We want the strain along [110] under uniaxial stress at which AgCl (rock salt) has a transverse strain of -0.750 %, to within 0.070 %. To find it we run LDA in SIESTA 5.4.2 at several settings. Calculations can be done at -1.5, -0.75, +0.75 and +1.5 %, and at no other setting.

We start at +0.75 % and get -0.364 %.

The value so far is too high. Since a crystal that is stretched in one direction usually shrinks across it, the next setting to try is +1.5 %, which gives -0.722 %.

That is within the tolerance, so the search ends here.